One at a time, 8 crystals of two elements are examined with r2SCAN in VASP to find a crystal whose density comes to 5.991 g/cm³, within 0.300 g/cm³.

Each candidate's mean atomic mass is known from the outset and appears in the table below.

```json
[
  {"candidate": "GaP", "structure": "R-3m", "mean atomic mass (u)": 50.3},
  {"candidate": "InCu2", "structure": "C2/m", "mean atomic mass (u)": 80.6},
  {"candidate": "Mo4Se3", "structure": "R-3m", "mean atomic mass (u)": 88.7},
  {"candidate": "SrIn3", "structure": "Cu3Au type", "mean atomic mass (u)": 108.0},
  {"candidate": "LiPt", "structure": "P2_13", "mean atomic mass (u)": 101.0},
  {"candidate": "AlNi", "structure": "Pmmn", "mean atomic mass (u)": 42.8},
  {"candidate": "MnCo", "structure": "WC type", "mean atomic mass (u)": 56.9},
  {"candidate": "NiPt3", "structure": "Cu3Au type", "mean atomic mass (u)": 161.0}
]
```

Previous results for crystals of two elements reveal that the mean atomic mass and the density tend to rise together, those with a higher mean atomic mass mostly having a higher density. This helps to narrow the search.

1. For Mo4Se3, the first crystal examined, the result is 8.305 g/cm³.
2. Too high, then. Moving to a lower mean atomic mass leads to InCu2 (80.6 u), for which the calculation returns 8.923 g/cm³.
3. With InCu2, the value moved in the wrong direction, a reminder that the mean atomic mass is only a rough guide. The search proceeds. Since the value is too high, the next candidate should have a lower mean atomic mass. MnCo, with 56.9 u, gives 9.362 g/cm³.
4. Contrary to expectation, MnCo lies further from the target. The mean atomic mass alone does not decide the outcome, and the search goes on. Since the value is too high, the next candidate should have a lower mean atomic mass. AlNi, with 42.8 u, gives 5.997 g/cm³.

That matches the target of 5.991 g/cm³, so this crystal is the one being looked for.